Calculations with PBEsol in VASP 6.6.1 are used to determine the shear strain between [1-100] and [0001] at which the mean nearest-neighbour distance of Sc3Al2N5 (R-3m) equals 2.1371 Å, within 0.0030 Å. Only a limited set of settings is available for the calculations, namely 0, +1.5, +3 and +4.5 %.

The search is begun at +1.5 %, where 2.1209 Å is found. As the result lies too low and one run gives no direction, a second calculation is carried out at +4.5 %. It yields 2.0873 Å.

The linear estimate from the last two runs is about +0.1 %. Since 0 % is the nearest available setting, it is chosen, and it gives 2.1376 Å. The target of 2.1371 Å is thus met within the tolerance, and the search is complete after three runs.